### Crystals that contain scandium: locating a crystal by its minimum direct gap

Among 14 crystals that contain scandium, I searched for a minimum direct gap of 3.30 eV within 0.10 eV, running revTPSS in VASP for one candidate at a time. All calculations use structures relaxed previously with PBEsol. Known beforehand for each candidate is its mean atomic mass:

```json
[
  {"candidate": "ScTaO4", "structure": "Cmc2_1", "mean atomic mass (u)": 48.32},
  {"candidate": "YSc2In3N6", "structure": "C2/m", "mean atomic mass (u)": 50.61},
  {"candidate": "LaScInN3", "structure": "Imm2", "mean atomic mass (u)": 56.78},
  {"candidate": "LaSc3B4O12", "structure": "R32", "mean atomic mass (u)": 25.45},
  {"candidate": "Sc3InO6", "structure": "R3", "mean atomic mass (u)": 34.57},
  {"candidate": "ScAl2InN4", "structure": "I-4", "mean atomic mass (u)": 33.72},
  {"candidate": "YScInN3", "structure": "Imm2", "mean atomic mass (u)": 48.45},
  {"candidate": "Sc2AlBiO6", "structure": "R3", "mean atomic mass (u)": 42.19},
  {"candidate": "ScNbPb2O6", "structure": "P4/mmm", "mean atomic mass (u)": 64.83},
  {"candidate": "Cs2ScAuCl6", "structure": "P-3m1", "mean atomic mass (u)": 72.04},
  {"candidate": "ScInO3", "structure": "R3c", "mean atomic mass (u)": 41.55},
  {"candidate": "YScInN3", "structure": "I4mm", "mean atomic mass (u)": 48.45},
  {"candidate": "YScAl2O6", "structure": "P2_1/c", "mean atomic mass (u)": 28.38},
  {"candidate": "YSc2Al2N5", "structure": "I4mm", "mean atomic mass (u)": 30.28}
]
```

Earlier results for crystals that contain scandium show that those with a higher mean atomic mass mostly have a smaller minimum direct gap. That guides the choice here.

ScAl2InN4 first: 2.75 eV. That is below target. Next is YScAl2O6, with a lower mean atomic mass of 28.38 u. Result: 3.34 eV. This crystal meets the target within the tolerance. Total: two runs.